The target is a volume per atom of 12.55 Å³ for SrNbCrPbO6 (F-43m), with a tolerance of 0.02 Å³, and the setting to be varied is the biaxial strain in the (001) plane. The calculations are done with PET-OMat-S in UPET. Only the settings -2.25, -1.5, -0.75 and 0 % are available for the runs.

As a starting point, a run at 0 % yields 12.94 Å³. So far the value is too high. Since stretching a crystal usually gives it more volume, the next setting should lie on the side that corrects this, and -1.5 % was chosen. It gave 12.68 Å³. By a linear estimate from the two most recent runs, the target lies at about -2.25 %. The calculation at the nearest available setting, -2.25 %, gives 12.55 Å³. This result lies close enough to the target, so no further runs are needed.

The runs discussed so far are summarised in the table below, which keeps the order in which they were performed.

```
strain (%)  volume per atom (Å³)
0                          12.94
-1.5                       12.68
-2.25                      12.55
```